### Search for a specified volume per atom among crystals that contain caesium

This memo describes a search among 12 crystals that contain caesium for one with a volume per atom of 26.083 Å³, within 0.900 Å³. Candidates are calculated one by one with MACE-MPA-0 in MACE. Known values of the mean atomic mass for the candidates are as follows.

```
candidate     structure  mean atomic mass (u)
CsPd2O3            R-3m                 65.62
CsRe2O6           Fd-3m                 66.81
CsMg4As2P        P4/mmm                 51.37
CsCa2Nb3O10      P4/mmm                 40.74
Cs2NaCuO2          C2/m                 64.06
Cs3AgGe4           Pmmn                 99.64
CsYBr2Cl2           R3m                 75.42
Cs2SiAsP           Ima2                 79.96
CsAuSe             Cmcm                136.28
Cs4NbBiBr12        R-3m                 99.58
CsNiP3O9             R3                 30.61
CsRbTl2Bi4O8         C2                 99.44
```

Earlier results for crystals that contain caesium show that those with a higher mean atomic mass mostly have a larger volume per atom. This guides the choice of the next candidate.

The initial candidate is Cs4NbBiBr12, which gives 41.754 Å³. Since the result exceeds the target, the next candidate should have a lower mean atomic mass. This is CsMg4As2P (51.37 u), which gives 26.910 Å³. This is the crystal that was sought, and the search ends.